Selection by change in volume per atom among point defects in crystals that contain nitrogen

The 13 point defects in crystals that contain nitrogen are searched for a change in volume per atom of −0.81 %, within 0.10 %, by calculating one candidate at a time with PET-MAD-S 1.6 in UPET 0.3.1.

Earlier calculations provide the distance to the site's neighbours of every candidate, listed below.

```
candidate,crystal structure,defect,mean distance to neighbours (Å)
Zr2Hf2TiN5,R-3m,25% Ta,2.2118
TaNbN2,P3m1,11.1% Mo,2.2019
TaNb2CN2,P3m1,"F-doped, cell of 24 atoms",2.3249
Hf4CN3,Pm-3m,"S-doped, cell of 32 atoms",2.4638
ScAlN2,C2/m,"Ga-doped, +1% biaxial strain in the (001) plane, cell of 32 atoms",2.1717
Sc2AlIn2N5,Imm2,10% O,2.3189
Zr2HfTi3N6,Cm,4.17% S,2.4173
Ga6AsP2N3,P31m,16.7% Zn,2.1907
WMo3N4,P-3m1,6.25% O,2.2671
YSc5N6,P2/m,"Ga-doped, cell of 24 atoms",2.2299
HfMoN2,P-6m2,"Zr-doped, cell of 36 atoms",2.3099
TiTaNb2N4,P3m1,"Zr-doped, cell of 32 atoms",2.2328
Hf2CN,P4/mmm,12.5% S,2.4521
```

In earlier results for point defects in crystals that contain nitrogen, the change in volume per atom is mostly larger where the distance to the site's neighbours is larger. Candidates are chosen accordingly.

The first candidate is Zr2HfTi3N6 with 4.17% S, with a change in volume per atom of 2.23 %. Since the value is too high, the search moves to a smaller distance to the site's neighbours: Ga6AsP2N3 with 16.7% Zn (2.1907 Å), giving −0.76 %. The value falls inside the tolerance, so the search stops with this crystal.